Selecting from crystals of space group P3m1 by minimum direct gap

Using VASP 6.6.1 with HSE06, candidates from 12 crystals of space group P3m1 are calculated one by one until one has a minimum direct gap of 0.915 eV within 0.100 eV. Structures used here were relaxed beforehand with r2SCAN.

For guidance, the known mean atomic mass of each candidate appears in the following table.

| candidate | mean atomic mass (u) |
|---|---|
| AlIn2SbP2 | 73 |
| Zn6SeS5 | 53 |
| ScGa2BN4 | 31 |
| Zn4SeS3 | 55 |
| AlIn2As3 | 80 |
| HfSi2GeO8 | 36 |
| Zn2CdSeS2 | 64 |
| AlGaIn4N6 | 53 |
| Si7Ge9 | 53 |
| BeCdHgSe3 | 93 |
| Ga6As5P | 69 |
| GaIn3As4 | 89 |

The choice is guided by earlier results for crystals of space group P3m1: where the mean atomic mass is higher, the minimum direct gap is mostly smaller.

First up: Zn4SeS3, with a minimum direct gap of 2.821 eV. With the value too high, AlIn2SbP2 is tried next for its higher mean atomic mass of 73 u. Result: 0.938 eV. That matches the target of 0.915 eV, so this is the crystal the search was looking for. Total: two runs.